Selection by net spin moment per atom among films that contain cobalt

Target for this search: a net spin moment per atom of 1.69 μB, within 0.09 μB, among 15 films that contain cobalt. The candidates are calculated one by one with PBEsol in Quantum ESPRESSO. For each candidate, the density of states near the Fermi level is available from earlier work and is summarised here.

\begin{tabular}{lrrr}
\hline
candidate & crystal structure & film & DOS within 0.2 eV of the Fermi level (states/eV per atom) \\
\hline
FeCo2Ni(100) & I-4m2 & 7.0 Å & 1.1 \\
MnAlCo2(110) & Heusler & 9.9 Å & 0.9 \\
Co5Pd2(110) & – & 9 Å, Pd at the surface & 1.1 \\
TaCo3(0001) & – & 10 Å, Co at the surface & 0.9 \\
Al6Co2NiRu3(10-10) & P-3m1 & 3.6 Å & 0.9 \\
Fe3Co2(001) & I4/mmm & 21.1 Å & 0.8 \\
CoNiPt(010) & Imm2 & 8.9 Å & 1.3 \\
Co3Cu2Si4(110) & – & 11 Å, Cu at the surface & 0.5 \\
MnFeCo(100) & I4mm & 4.2 Å & 1.3 \\
CoRh(001) & C2/m & 4.3 Å & 1.6 \\
CoIrRu(0001) & – & 13 Å, Co at the surface & 1.3 \\
CoRuSi2(001) & P2\_1 & 9.1 Å & 0.5 \\
CoPt(001) & C2/m & 17.7 Å & 1.1 \\
FeCo6(11-20) & R-3m & 6.1 Å & 1.2 \\
FeCoMoB4(001) & – & 12 Å, Fe at the surface & 0.4 \\
\hline
\end{tabular}

Among films that contain cobalt, a higher density of states near the Fermi level has in earlier results mostly gone with a larger net spin moment per atom, and the selection is made accordingly.

The search began with MnFeCo(100). Its net spin moment per atom came out as 2.55 μB.

The result exceeds the target. The next candidate is therefore MnAlCo2(110), whose density of states near the Fermi level is lower at 0.9 states/eV per atom. Its result was 1.08 μB.

The value lies below the target. The next calculation was for FeCo6(11-20), which has a higher density of states near the Fermi level (1.2 states/eV per atom), and the result was 1.87 μB.

Too high. Following the rule of thumb, FeCo2Ni(100) was chosen next for its lower density of states near the Fermi level of 1.1 states/eV per atom, and it gave 1.74 μB.

The result matches the target of 1.69 μB, so this is the crystal that was looked for. The search took four runs.